### Selection of a crystal from crystals that contain magnesium by its formation energy

Among 10 crystals that contain magnesium, one with a formation energy of −0.510 eV/atom (within 0.070 eV/atom) is sought. Candidates are calculated one after the other with PBE in VASP 6.6.1.

For each candidate, mean nearest-neighbour distance is already known from earlier calculations and is listed here:

```
candidate      structure  mean nearest-neighbour distance (Å)
MgHfIn2O6          P-6m2                                 2.05
BaSrMgTeO6         F-43m                                 2.15
Mg8TeSe3S4          P3m1                                 2.52
MgZnSe2              R3m                                 2.51
MgZn7O8              R3m                                 2.00
Mg3ZnHg2Te6         P3m1                                 2.80
BaSrCaMgSi2O8       P3m1                                 1.85
Rb2Mg2BiSb          P4mm                                 3.24
Mg2GeSnO4             Pm                                 2.01
Mg4HgO5             R-3m                                 2.16
```

Since earlier results for crystals that contain magnesium show that a higher formation energy is mostly found together with a larger mean nearest-neighbour distance, the candidates were chosen accordingly.

A first calculation for Mg8TeSe3S4 yields −1.263 eV/atom. Too low a value is obtained, so the search moves to a larger mean nearest-neighbour distance. Mg3ZnHg2Te6, at 2.80 Å, gives −0.549 eV/atom. This is therefore the crystal that was being looked for, with the target of −0.510 eV/atom met within tolerance.